## The density of SiGeN2O (Cc) as a function of strain along [100] under uniaxial stress, with a search for a target value

The question is which strain along [100] under uniaxial stress brings the density of SiGeN2O (Cc) to 3.858 g/cm³ within 0.005 g/cm³. I calculate this with PET-MAD-S 1.6+D3(BJ) in UPET. My calculations cover -2, -1, 0, +1 and +2 % and nothing else.

The run at 0 % comes first and gives 3.804 g/cm³. Because stretching a crystal usually lowers its density and the current value is too low, the next setting to try is -1 %. It gives 3.832 g/cm³.

A straight line through the last two runs reaches the target at about -1.9 %. The nearest available setting is -2 %, which gives 3.861 g/cm³. With this, the search is done. The result is within the tolerance, and it took three runs.